## Finding the biaxial strain in the (0001) plane that gives Na3P (P6_3/mmc) a chosen minimum direct gap

At which biaxial strain in the (0001) plane does the minimum direct gap of Na3P (P6_3/mmc) reach 0.485 eV, within 0.005 eV? This is answered by calculations with PBEsol in GPAW. We can perform runs at -2, -1, 0, +1 and +2 %, but at no other settings.

At -1 %, the starting point, the calculation gives 0.464 eV. Since the result is too low and the direction of change is not yet known, a second setting, +1 %, is tested. It gives 0.408 eV. A linear estimate from the last two points puts the target near -1.7 %, so the run is made at -2 %, the closest setting available, and gives 0.484 eV. This value satisfies the tolerance, so the protocol stops at this point.